### Finding the strain along [001] under uniaxial stress that gives KF (rock salt) a target transverse strain

The question is at which strain along [001] under uniaxial stress the transverse strain of KF (rock salt) reaches -0.14 %, within 0.03 %. I approached it with PET-OMAD-S+D3(BJ) calculations in UPET. No settings other than -2, -1, +1 and +2 % can be used for the runs.

At -2 %, the calculation gives 0.30 %. Because a crystal that is stretched in one direction usually shrinks across it, and the current value is too high, the appropriate next step is -1 %. The run there gives 0.15 %. Drawing a straight line through the two most recent points puts the target near +0.9 %, so the next run is at +1 %, the closest setting available, and it yields -0.14 %. That is close enough to the target of -0.14 %, and the search concludes after three runs.